### A target longitudinal speed of sound among crystals of space group I-4m2

The aim was to find, among 10 crystals of space group I-4m2, one whose longitudinal speed of sound is 6.0 km/s to within 0.1 km/s, calculating candidates one after another with LDA in SIESTA. The mean atomic mass, already known for every candidate, is listed below.

```
candidate   mean atomic mass (u)
In3As2P                       88
In3AsN2                       75
MgScS2I                       52
Al2InAs3                      66
Al2CuAsS2                     43
Al2CuAsSe2                    58
Hg3Te2Se                     156
Cd3Te2Se                     112
AlIn2N3                       50
Ga3AsN2                       52
```

Earlier results for crystals of space group I-4m2 show that those with a higher mean atomic mass mostly have a lower longitudinal speed of sound, which guides the choice among these candidates. We started with In3As2P, which gives 4.4 km/s. As this falls short of the target, we moved to Al2CuAsS2, a crystal with a lower mean atomic mass (43 u), which gives 6.1 km/s. This is within the tolerance, so the crystal sought has been found after two runs.